We look for the pressure that brings the density of Hf2TiO6 (Immm) to 8.95 g/cm³, with a tolerance of 0.01 g/cm³. The calculations use MACE-MPA-0 as implemented in MACE 0.3.16. Runs are only possible at the following settings: 0, 2, 4 and 8 GPa.

A first calculation at 0 GPa yields 8.88 g/cm³.

It is well established that pressure raises the density. With the current value too low, the sensible next choice is 4 GPa, and it yields 9.02 g/cm³.

From a linear estimate based on the last two runs, the target lies at about 2.0 GPa. Running at 2 GPa, the nearest available setting, yields 8.95 g/cm³.

Since this lies within the tolerance, no further runs are needed.

Here are all of the runs from this part, in the order in which they were made.

```
pressure (GPa),density (g/cm³)
0,8.88
4,9.02
2,8.95
```